The aim is to find the biaxial strain in the (10-10) plane at which MnS (NiAs type) has a maximum atomic spin moment of 3.235 μB to within 0.010 μB, using LDA in CP2K. The settings open to us are limited to -1, -0.5, 0, +0.5 and +1 %.

The first run, at 0 %, gives 3.300 μB. That is too high, and one run does not show which way to go, so we tried +0.5 % next, which gives 3.370 μB. Drawing a straight line through the last two results suggests about -0.46 %. The nearest setting we can use is -0.5 %, giving 3.233 μB. Close enough to 3.235 μB, so the search is complete.